Aim: find the strain along [0001] under uniaxial stress at which HfTiCN (R3m) has a density of 9.846 g/cm³, within 0.010 g/cm³. The runs use PET-OMAD-S in UPET 0.3.1. We can run at -1.5, 0, +1.5 and +3 % and at no other settings.

The first run, at 0 %, gives 9.762 g/cm³.

-1.5 % was chosen next because stretching a crystal usually lowers its density and the last value was too low. It comes out at 9.840 g/cm³.

That is within the tolerance of the target, so the search stops here after two runs.